# Finding the share of Sn replaced by Pb at which InSn (I-4m2) reaches a target lattice parameter c

Calculations with PBEsol in the unnamed plane-wave code were used to determine the share of Sn replaced by Pb at which InSn (I-4m2) attains a lattice parameter c of 3.1951 Å, within 0.0030 Å. Within this study, runs can be made at 0, 25, 50, 75 and 100 % and at no other setting.

Starting from 100 %, we obtain 3.2260 Å. 75 % was tried next, because the first run, made at the end of the range of settings, gave a value that was too high and left candidates on one side only. It gave 3.1933 Å.

The result agrees with the target of 3.1951 Å within the tolerance, so the search stopped here. By interpolation between the calculated points, 3.1951 Å is attained at about 76.4 %.